## Finding the thickness of a film with (10-10) faces at which TaNb2N3 (R32) reaches a set work function

At which thickness of a film with (10-10) faces does the work function of TaNb2N3 (R32) reach 4.16 eV, within 0.01 eV? We answer this with PBEsol calculations in Quantum ESPRESSO 7.5. The settings available for the runs are 4.4, 5.9, 7.3 and 8.8 Å, and no others.

First setting: 5.9 Å. Result: 4.13 eV.

Too low so far. To learn which way to move, we add a run at 7.3 Å, which gives 4.16 eV.

The value lies within the tolerance of the target, so no further runs are needed.